The aim is to find which of 8 crystals of space group P-1 has a band gap of 0.956 eV, within 0.100 eV, calculating one candidate at a time with PBEsol in VASP 6.6.1. Known values of mean atomic mass for the candidates are collected below.

```
candidate       mean atomic mass (u)
NaAs3H2O9                         26
Sc6Al3Ga2InN12                    32
Y6NiI10                          109
TiV2MoO8                          31
Ta2NiO6                           57
NaSb3H2O9                         36
NaP3H2O9                          17
Sn3TeSeS2                         90
```

For crystals of space group P-1, earlier results indicate that band gap mostly falls where mean atomic mass is higher. The search uses this to pick candidates.

A first calculation on NaAs3H2O9 yields 2.797 eV.

Since the result is too high, NaSb3H2O9 is chosen next for its higher mean atomic mass of 36 u, and it gives 1.666 eV.

Since the result is above the target, Ta2NiO6 is chosen next for its higher mean atomic mass of 57 u. Its result is 0.895 eV.

Being within the tolerance, this crystal concludes the search.